The goal is a mean nearest-neighbour distance of 2.5811 Å for TiNbGe4 (F222), within 0.0040 Å. The setting varied is the pressure. Calculations use r2SCAN in VASP 6.6.1. Calculations are restricted to the settings 0, 5, 10 and 20 GPa.

The starting setting is 0 GPa. The calculated value there is 2.6275 Å. The value so far is too high. Since pressure usually brings the atoms closer together, the next setting is taken from the side this points to. That setting is 5 GPa. It gives 2.6035 Å. A straight line through the last two runs reaches the target at about 9.7 GPa. The nearest available setting is 10 GPa. The run at 10 GPa gives 2.5827 Å. This meets the tolerance. The workflow ends the search.